We search for the biaxial strain in the (111) plane that gives TiCoSb (half-Heusler) a volume per atom of 16.765 Å³ within 0.050 Å³. The volume per atom is calculated with PBE in VASP. Only the settings -2.4, -1.2, 0, +1.2 and +2.4 % are available for calculation.

At 0 %, the first run yields 17.025 Å³. The search has so far given a value that is too high. We used the fact that stretching a crystal usually gives it more volume to choose the next setting. That setting is −2.4 %. The result is 16.563 Å³.

From a straight line through the last two results, the target lies at about −1.4 %. The next run is at −1.2 % and gives 16.790 Å³. This result matches the target of 16.765 Å³ within the tolerance. The search ends here, after three runs.